A survey of crystals of four elements for a prescribed density of states near the Fermi level

The aim here is to identify, among 10 crystals of four elements, a crystal whose density of states near the Fermi level equals 0.56 states/eV per atom within 0.01 states/eV per atom. Candidates are calculated one after another with revTPSS in VASP. Prior to these calculations, all structures were relaxed with rev-vdW-DF2.

Each candidate is listed below with its mean atomic mass, which does not need to be calculated.

```
candidate,mean atomic mass (u)
ReMoSe2S2 (P-6m2),84
Si4Ge4PbC (R3m),62
GaInGe2Te5 (P3m1),108
Ni2SI2O (Pmm2),70
HfCu2SnO4 (Cm),61
AlBPN (P3m1),21
Ni2SCl2O (Pmm2),39
WPbTe2S2 (P3m1),118
Cd4SnTe4S (R3m),111
TaWTe2Se2 (P-6m2),130
```

Among crystals of four elements, a higher mean atomic mass has in earlier results mostly gone together with a higher density of states near the Fermi level. The search draws on this tendency.

HfCu2SnO4 is calculated first and gives 0.22 states/eV per atom. The result lies below the target. A candidate with a higher mean atomic mass is therefore selected, namely TaWTe2Se2, at 130 u, and its calculation yields 0.56 states/eV per atom. The result matches the target of 0.56 states/eV per atom, so this crystal is the one sought.